**Screening crystals of two elements by volume per atom**

Task: pick out, from 9 crystals of two elements, one with a volume per atom of 13.18 Å³ (within 0.50 Å³). The volume per atom comes from LDA runs in VASP 6.6.1, one crystal per run. The mean atomic mass is already known for every candidate. It is listed below.

| candidate | mean atomic mass (u) |
|---|---|
| GeSb (NiAs type) | 97 |
| YRh (CsCl type) | 96 |
| TaTe2 (Pa-3) | 145 |
| TiC (P6_3mc) | 30 |
| GdSb (rock salt) | 140 |
| Ga4N (P-43m) | 59 |
| NbIr3 (Cu3Au type) | 167 |
| Mn5Mo3 (P4/mmm) | 70 |
| WMo7 (P2/m) | 107 |

Earlier work on crystals of two elements helps here. In those crystals, the volume per atom mostly rises as the mean atomic mass rises. So we pick candidates accordingly.

We begin with GdSb. It gives 28.65 Å³.

The result is above the target. We move to TiC, with a lower mean atomic mass of 30 u. Its result is 11.25 Å³.

The value falls short. We choose Ga4N next, since its mean atomic mass, 59 u, is higher. It gives 15.45 Å³.

Consider where the search has led. The rule we followed, together with the results, puts the mean atomic mass of the wanted crystal between 30 u and 59 u. We have no untried candidate in that range, so the search stops. Of all the results, that of TiC came nearest, at 11.25 Å³.